# Crystals of three elements: search for a crystal with the required elastic constant C11

Which of 14 crystals of three elements has an elastic constant C11 of 283.2 GPa, within 20.0 GPa? Candidates were calculated one at a time using r2SCAN in the unnamed code. The volume per atom of each candidate was already known from earlier calculations and is listed below.

```
candidate          volume per atom (Å³)
ScInTe2 (R-3m)                   30.839
Sc2AlN3 (I4/mmm)                 10.488
Al3InO6 (R-3)                    10.048
ZnSnP2 (I-42d)                   22.602
Nb2SiC (P-6m2)                   13.898
SrWO4 (I4_1/amd)                 16.903
ZrTiN2 (P4/mmm)                  10.920
AgNbO3 (Fd-3m)                   14.125
ZnWN2 (P6_3/mmc)                  9.828
TiAl2Rh (P3m1)                   15.308
Si4Ge5Sn (I-4m2)                 22.646
Ta6AlNi (Pm-3)                   16.789
Ac2ZnGe (Heusler)                29.610
HfCdO3 (R3c)                     12.765
```

The choice was guided by earlier results for crystals of three elements, among which a larger volume per atom mostly went with a lower elastic constant C11.

The search started with Ac2ZnGe, which gave 73.1 GPa. The value was below the target. Si4Ge5Sn followed, with a smaller volume per atom of 22.646 Å³, and yielded 160.7 GPa. A straight-line estimate through the two latest results pointed to a volume per atom near 12.908 Å³. Among the candidates left, HfCdO3 (12.765 Å³) was closest. Its result was 325.9 GPa. Drawing a straight line through the last two points gave a volume per atom of about 15.319 Å³. TiAl2Rh, with 15.308 Å³, was nearest among those left and yielded 185.1 GPa. By linear estimate, the target corresponded to a volume per atom of about 13.536 Å³. Nb2SiC was the closest remaining match at 13.898 Å³ and gave 272.6 GPa. This crystal satisfied the criterion, and the search was closed.